The task here is to find the pressure at which TiSnPb2O6 (P4/mmm) has a density of 8.887 g/cm³, allowing 0.030 g/cm³ either way. The calculations use CHGNet 0.3.0 in the chgnet package. I can only run the calculation at the following settings: 0, 3, 6, 9 and 12 GPa.

The first run, at 3 GPa, gives 8.604 g/cm³.

My result is too low at this point. Since pressure raises the density, the next setting should be 9 GPa. It gives 8.889 g/cm³.

The result is close enough to the target, so I end the search after two runs.